### Protocol: the biaxial strain in the (001) plane needed for a target mean nearest-neighbour distance of AlP (zinc blende)

Using GPAW 26.7.0 with PBE, I determine at which biaxial strain in the (001) plane the mean nearest-neighbour distance of AlP (zinc blende) is 2.4000 Å, to within 0.0010 Å. I can run the calculations only at the following settings: -1.6, -0.8, 0, +0.8 and +1.6 %.

Run 1 is at -1.6 %. It gives 2.3736 Å.

The result so far is too low. Since stretching a crystal usually moves its atoms apart, I move to -0.8 %, which gives 2.3800 Å.

I estimate the target at about +1.70 % with a straight line through the previous two runs. Running at +1.6 %, the nearest setting, I obtain 2.3996 Å.

This is close enough to 2.4000 Å, so no further run is needed.